### Al4GaAs5 (I-4): solving for the share of As replaced by P at a wanted formation energy

Target: formation energy of Al4GaAs5 (I-4) equal to −0.50 eV/atom within 0.01 eV/atom, varying share of As replaced by P. Method PBEsol, code VASP. Only 0, 20, 60, 80 and 100 % can be run, and nothing in between.

The initial calculation at 20 % gives −0.43 eV/atom. The value is above target. To find the direction, a second run at 60 % gives −0.48 eV/atom.

Fitting a line through the last two results puts the target near 76 %. I ran the nearest setting, 80 %: −0.51 eV/atom. That is close enough to −0.50 eV/atom to be within the tolerance, so no further runs are needed.